Matching a set longitudinal speed of sound among crystals that contain oxygen

Among 10 crystals that contain oxygen, the search looks for a longitudinal speed of sound of 6.118 km/s, within 0.080 km/s. Each candidate is calculated in turn with rev-vdW-DF2 in CP2K 2026.2. Known mean atomic masses of the candidates:

\begin{tabular}{lr}
\hline
candidate & mean atomic mass (u) \\
\hline
SrZrO3 (cubic perovskite) & 45.4 \\
CaO (rock salt) & 28.0 \\
SiO2 (P6\_222) & 20.0 \\
BaGeO3 (cubic perovskite) & 51.6 \\
Li2PtO2 (Immm) & 48.2 \\
CeO2 (fluorite) & 57.4 \\
SrSnO3 (cubic perovskite) & 50.9 \\
SrGeO3 (cubic perovskite) & 41.6 \\
SrTaO3 (cubic perovskite) & 63.3 \\
Li2NiO2 (Immm) & 20.9 \\
\hline
\end{tabular}

Guide for crystals that contain oxygen, from earlier results: a higher mean atomic mass mostly comes with a lower longitudinal speed of sound. The first candidate is SrSnO3. Its longitudinal speed of sound comes out at 6.488 km/s. Too high. Next comes CeO2, with a higher mean atomic mass of 57.4 u, giving 6.078 km/s. This is the crystal that was sought, and the search ends.